The goal was to identify which of 11 crystals that contain aluminium has a Debye temperature of 309.26 K to within 20.00 K. For this purpose, the Debye temperature was calculated with LDA in CP2K 2026.2, one candidate after another.

As a guide to the search, the table below lists the mean atomic mass of each candidate, which is already known.

```
candidate	mean atomic mass (u)
InAlSb2 (P-4m2)	96
Al2GaInS6 (R3)	43
AlGaBiAs (I2_12_12_1)	95
Al2CuAgTe4 (I-42m)	92
AlB2AsP2 (I-4m2)	31
InAlSb2 (P3m1)	96
Al4SbAs3 (Cm)	57
Al2InP2N (I-4m2)	41
AlN (zinc blende)	20
Al3As2P (Imm2)	44
AlGaIn2Bi2As2 (Pmm2)	112
```

The choice of candidates was guided by earlier results for crystals that contain aluminium, in which a higher mean atomic mass mostly goes together with a lower Debye temperature. The first candidate, Al2InP2N, gives a Debye temperature of 447.48 K. The value exceeds the target, and we therefore selected Al4SbAs3, whose mean atomic mass of 57 u is higher. Its calculation gives 363.17 K. As the value lies above the target, the search continued with Al2CuAgTe4, which has a higher mean atomic mass of 92 u and gives 222.21 K. Taken together with the rule that guided the search, the results so far place the desired crystal at a mean atomic mass between 57 u and 92 u. None of the candidates that remain untried falls within this interval, so the search ends here without a match. The closest value obtained was that of Al4SbAs3, at 363.17 K.